The aim is to find, among 11 crystals that contain germanium, a crystal whose band gap is 3.28 eV to within 0.09 eV. Candidates were calculated one after another using LDA in GPAW. Structural relaxation was carried out beforehand with PBEsol, and the resulting structures were used without further change. The following table gives the previously known mean atomic mass for every candidate.

| candidate | structure | mean atomic mass (u) |
|---|---|---|
| MgZnGeO4 | Imma | 32 |
| HfSiGe2O8 | Immm | 40 |
| Ni2SiGe | Pmc2_1 | 55 |
| Mg2GeO4 | spinel | 26 |
| Hf4AlGe | I422 | 136 |
| Nb2MoSi5Ge | Cm | 55 |
| SiGeSn3C3 | P3m1 | 62 |
| Ge6BiAs | R3m | 90 |
| BaGeO3 | R-3m | 52 |
| SiGeSn2O8 | Pm | 39 |
| MgGeO2 | Pm | 32 |

For crystals that contain germanium, earlier results indicate that the band gap is mostly smaller where the mean atomic mass is higher. The choice of candidates follows this tendency. For Ni2SiGe, the first candidate, the calculated band gap is 0.00 eV. To raise the result, a candidate with a lower mean atomic mass is needed. Mg2GeO4, at 26 u, gives 3.24 eV. The result falls within the tolerance, so this crystal is the one that was looked for, and the search ends after two runs.